# Finding the biaxial strain in the (0001) plane that gives TiMnO3 (R-3) a set minimum direct gap

GPAW 26.7.0 calculations with PBEsol guide the search. The target is a minimum direct gap of 1.176 eV for TiMnO3 (R-3), within 0.020 eV. We vary the biaxial strain in the (0001) plane. We restrict the search to the settings we can compute, which are -4.5, -3, -1.5 and 0 %.

The search starts at -4.5 %, with a result of 0.896 eV. With the first run placed at the extreme end of the range and its result too low, the search could only move in one direction. -1.5 % was therefore tried next, giving 1.119 eV. One step more in the same direction: 0 %. The result is 1.209 eV. The target of 1.176 eV sits between the results of -1.5 % and 0 %, two adjacent settings. Neither is close enough. So the search stops here. The nearer one is 0 %, which gives 1.209 eV. A straight line between them meets the target at about -0.6 %.